## Searching crystals that contain strontium for a specified formation energy

This search looks for a crystal with a formation energy of -2.8521 eV/atom, within 0.1000 eV/atom, among 17 crystals that contain strontium. Each candidate is calculated separately with PBEsol as implemented in the unnamed code. The table below lists the volume per atom of each candidate, taken from earlier calculations.

```
candidate            volume per atom (Å³)
BaSrTiNbO6 (Pmmm)                    12.7
SrMg2AlIn (I4mm)                     26.2
CsSrGa4H4 (P2/m)                     18.0
Sr2NiTeO6 (Immm)                     14.2
SrSi2 (R-3m)                         24.3
SrCuPbO3 (C2/c)                      14.5
SrAg2 (Imma)                         24.5
SrTiO3 (R-3)                         13.0
BaSrZrSnO6 (P4_2/m)                  13.9
Sr2Mn2ZnBi3 (I4mm)                   27.4
SrCa (CsCl type)                     45.4
Sr2MgTeO6 (Fm-3m)                    12.4
SrCd2AsP (P4mm)                      27.0
Sr2MgZnF8 (P4/mmm)                   13.0
SrZnCuGe2 (I-4m2)                    18.7
BaSrTi2O6 (P4/mmm)                   12.1
SrMg2ZnIn (I4mm)                     25.3
```

For crystals that contain strontium, earlier results indicate that the formation energy is mostly higher where the volume per atom is larger. This trend is used to select the next candidate. The first candidate is SrAg2, with a calculated formation energy of -0.2732 eV/atom. As the result lies above the target, BaSrTi2O6 is chosen next for its smaller volume per atom of 12.1 Å³. It yields -3.2394 eV/atom. Joining the two latest results by a straight line gives a volume per atom of roughly 13.7 Å³ for the target. Among those left, BaSrZrSnO6, with 13.9 Å³, lies nearest. Its result is -2.8553 eV/atom. The result agrees with the target of -2.8521 eV/atom within the tolerance, and this crystal is therefore the one that was sought.